Sought is the pressure at which AlP (zinc blende) has a volume per atom of 20.019 Å³, within 0.060 Å³. Calculations with PBEsol in GPAW 26.7.0 are used. Results can be obtained at 0, 1.5, 3 and 4.5 GPa and at no intermediate or additional settings.

The calculation at 0 GPa yields 20.528 Å³. It is known that pressure lowers the volume per atom. With the current value too high, 1.5 GPa was therefore chosen next, and 20.189 Å³ was obtained.

Since the target has not yet been reached in this direction, 3 GPa is taken next, with the result 19.876 Å³. No setting meets the target. The target of 20.019 Å³ lies between the results for the neighbouring settings 1.5 GPa and 3 GPa, but neither result is within the tolerance. The closest is 3 GPa, with 19.876 Å³. A straight-line interpolation between the two reaches the target at about 2.3 GPa.